Which of the crystals of three elements has the wanted formation energy

The task is to find, among 8 crystals of three elements, one with a formation energy of −2.1720 eV/atom, give or take 0.0800 eV/atom. Each candidate is calculated in turn with r2SCAN in the unnamed plane-wave code. The following table shows the mean nearest-neighbour distance of each candidate. These values come from earlier calculations.

```
candidate	structure	mean nearest-neighbour distance (Å)
Hf2TiC3	I4/mmm	2.222
MgGeO3	Cmcm	1.929
Ga3In2Sb5	R3m	2.700
AlBiO3	R32	2.013
ScGaO3	P6_3/mmc	1.967
TiGaNi	P-62m	2.483
Ni2AuSn	Pm-3m	2.620
MgZn2O3	Imm2	1.966
```

For crystals of three elements, the mean nearest-neighbour distance and the formation energy tend to rise together. Earlier results show that a larger mean nearest-neighbour distance mostly means a higher formation energy. The search follows that hint.

The first calculation is for MgZn2O3. It yields −2.0323 eV/atom. This is above the target. A candidate with a smaller mean nearest-neighbour distance should help, and MgGeO3 has one, at 1.929 Å. Its result is −2.2106 eV/atom. This crystal matches −2.1720 eV/atom closely enough. The search is over.